Screening crystals of four elements for a target mean nearest-neighbour distance

Among 14 crystals of four elements, a crystal is sought whose mean nearest-neighbour distance equals 2.0446 Å to within 0.0200 Å. Candidates are calculated one after the other with revPBE in SIESTA.

The following table gives the mean atomic mass of every candidate, which is known in advance.

```
candidate            mean atomic mass (u)
Ba2SrTi3O9 (P4mm)                   43.32
Li2WGeO6 (P4/m)                     36.63
Al8Ag2PtRu (C2)                     60.65
SrCaTi2O6 (Amm2)                    31.94
Sr3Hf2NbO9 (P-3m1)                  57.12
Al4CoCu2Pt (Pmm2)                   61.13
TiAlCoCu (Pmmm)                     49.33
Sr2ZrTiO6 (P4/mmm)                  41.03
Co3PdSi3Ge (Pm)                     55.01
BaSrTi2O6 (Amm2)                    41.67
BaCuOF (P4/nmm)                     58.97
Ca2ZrSnO6 (P4/mmm)                  38.61
Al8As4P3N (R3m)                     38.90
Ba3Sr3Pb2S2 (P-4m2)                115.34
```

Within crystals of four elements, earlier results show a larger mean nearest-neighbour distance mostly accompanying a higher mean atomic mass, which guides the selection. A first calculation for Al8Ag2PtRu yields 2.6496 Å. Since the value is too high, a candidate with a lower mean atomic mass follows, namely SrCaTi2O6 with 31.94 u. The calculation gives 2.0359 Å. This identifies the crystal sought, after two runs.